The task is to find the share of S replaced by Se at which the mean nearest-neighbour distance of ZrS2 (single layer) reaches 2.5425 Å, within 0.0060 Å. This is answered by calculations with GFN1-xTB in tblite. Only the settings 0, 25, 50, 75 and 100 % are available for the runs.

At 50 %, the first calculation yields 2.5766 Å. This exceeds the target. To learn which way to go, a second run is made at 75 %, which gives 2.5979 Å. The straight line through the two most recent results meets the target at roughly 10 %. At 0 %, the nearest setting available, the result is 2.5460 Å. This result is acceptable within the tolerance, which ends the search.